# Setting the mean nearest-neighbour distance of Ni2SiGe (P2_1) through the choice of biaxial strain in the (001) plane

Using CP2K 2026.2 with PBEsol, we change the biaxial strain in the (001) plane for Ni2SiGe (P2_1) until its mean nearest-neighbour distance lies within 0.001 Å of 2.366 Å. Only -0.5, 0, +0.5 and +1 % are available as settings for the runs.

The run at 0 % comes first and returns 2.357 Å. So far the result is too low, and stretching a crystal usually moves its atoms apart. The search therefore moves to +0.5 % and obtains 2.361 Å.

A linear estimate based on the last two runs gives about +1.12 %. The closest setting available is +1 %, with 2.366 Å. The result is close enough to 2.366 Å, and the search ends here.